At which biaxial strain in the (100) plane does the strain normal to the plane of TiO2 (Pbcn) come to 1.5 %, to within 0.2 %? This is answered here by PBE calculations using VASP. Runs are limited to the following settings: -1.5, -0.75, +0.75 and +1.5 %.

At −0.75 %, a value of 0.8 % is obtained. Because a crystal that is stretched in a plane usually gets thinner across it, a value that is too low indicates on which side the search should continue. Accordingly, −1.5 % is tried next, and 1.5 % is obtained. Agreement with the target within the tolerance is reached, and the search is closed, two runs having been made.